For HfTi3O8 (P2/m), the volume per atom depends on the biaxial strain in the (001) plane. The aim is a volume per atom of 11.084 Å³, within 0.020 Å³. We calculate it with PBE in Quantum ESPRESSO 7.5. Calculations are available only at the following settings: -2.4, -1.2, 0, +1.2 and +2.4 %.

A first calculation at 0 % yields 11.192 Å³. The current value is too high. We recall that stretching a crystal usually gives it more volume. This points to -2.4 % as the next setting, and the calculation gives 10.967 Å³.

Drawing a straight line through the last two points, we expect the target near -1.2 %. The run at -1.2 %, the nearest setting, gives 11.084 Å³. That value falls within the tolerance, and the search stops here.